## Going through crystals that contain oxygen for one with the wanted band gap

Which of these 13 crystals that contain oxygen has a band gap of 1.4 eV, give or take 0.1 eV? We work through them one by one with PBE+D3(BJ) runs in SIESTA. Structures come from an earlier relaxation with PBE.

Known mean atomic mass values for the candidates:

| candidate | mean atomic mass (u) |
|---|---|
| Si2GeO6 (C2) | 25.0 |
| AlGaIn2O6 (R3) | 42.2 |
| SiO2 (P3_221) | 20.0 |
| Ge2N2O (Cmc2_1) | 37.9 |
| Sr4As2O (I4/mmm) | 73.8 |
| BaCaLuAsO6 (P4/nmm) | 52.3 |
| Na2BiSbO6 (R3) | 47.3 |
| Sr4Sb2O (I4/mmm) | 87.1 |
| LaLuO3 (Pnma) | 72.4 |
| Al3InO6 (Cm) | 29.2 |
| SiGeN2O (Cm) | 28.9 |
| Ga2O3 (R-3c) | 37.5 |
| MgZnO2 (Pmn2_1) | 30.4 |

Earlier work on crystals that contain oxygen suggests a rule of thumb: where the mean atomic mass is higher, the band gap is mostly smaller. We follow it here.

The first run is SiGeN2O, giving 3.5 eV. Too high, so we chose BaCaLuAsO6, with a higher mean atomic mass of 52.3 u. It gives 3.0 eV. The last result is above the target, so the search moves to a higher mean atomic mass. Sr4As2O, with 73.8 u, gives 1.3 eV. That matches 1.4 eV within the tolerance, so this is our crystal.